# Matching a wanted mean nearest-neighbour distance for ZrWSnSe6 (P3m1) by adjusting the pressure

Find the pressure for which the mean nearest-neighbour distance of ZrWSnSe6 (P3m1) is 2.6395 Å, to within 0.0020 Å. The mean nearest-neighbour distance comes from rev-vdW-DF2 calculations in Quantum ESPRESSO 7.5. The available settings are 0, 2, 4 and 6 GPa. There are no runs at any other setting.

First run, at 0 GPa: 2.6520 Å. We know that pressure usually brings the atoms closer together. With the current value too high, that points to 2 GPa, and the run there gives 2.6391 Å. That is within the tolerance, so the search stops here.